**Selecting a crystal with a target lattice parameter a from crystals with the Heusler structure**

Which of 11 crystals with the Heusler structure reaches a lattice parameter a of 6.026 Å, within 0.010 Å? To answer this, the lattice parameter a is calculated with EAM in LAMMPS, one candidate after another. Already known for each candidate is the mean atomic mass, which the following table lists.

| candidate | mean atomic mass (u) |
|---|---|
| TiTaMo2 | 105.2 |
| Al2CoPt | 77.0 |
| ZrAlCu2 | 61.3 |
| CoCuAg2 | 84.6 |
| CuAgAu2 | 141.3 |
| FeCoNi2 | 58.0 |
| Al2NiPt | 76.9 |
| CoW2Mo | 130.6 |
| TaFe2W | 119.1 |
| Ta2CoW | 151.2 |
| CuAgPd2 | 96.1 |

The choice of candidates is guided by earlier results for crystals with the Heusler structure, in which the lattice parameter a is mostly larger where the mean atomic mass is higher. The search opens with CoW2Mo, for which the lattice parameter a comes to 6.221 Å. With the value too high, the next choice is TiTaMo2, which has a lower mean atomic mass of 105.2 u and gives 6.415 Å. This result for TiTaMo2 departs from the expected trend and moves away from the target, a sign that other factors besides the mean atomic mass play a part. The search is therefore continued. Because the value exceeds the target, FeCoNi2 is tried next, since its mean atomic mass of 58.0 u is lower. It returns 5.653 Å. A linear estimate from the two latest results gives a mean atomic mass of about 81.1 u for the target, and CoCuAg2, which at 84.6 u comes nearest among the remaining crystals, gives 6.144 Å. A linear estimate based on the last two results suggests a mean atomic mass of about 78.2 u. Of the remaining crystals, Al2CoPt (77.0 u) lies nearest to this, and its result is 6.032 Å. This crystal thus meets the target of 6.026 Å, which concludes the search.